Goal for Ba2ZrNbO6 (P4/mmm): find the biaxial strain in the (100) plane at which its density reaches 6.70 g/cm³, within 0.01 g/cm³. We calculate this with PBEsol in VASP 6.6.1. The available settings are limited to -2.4, -1.6, -0.8 and 0 %, and the answer must be sought among these.

Starting point 0 %, result 6.55 g/cm³. With the value too low and knowing that stretching a crystal usually lowers its density, we step over to -0.8 %. That run gives 6.63 g/cm³. From a straight line through the two latest results, the target should be near -1.50 %. At -1.6 %, the closest option, the result is 6.70 g/cm³. That matches 6.70 g/cm³ within the tolerance. Search finished.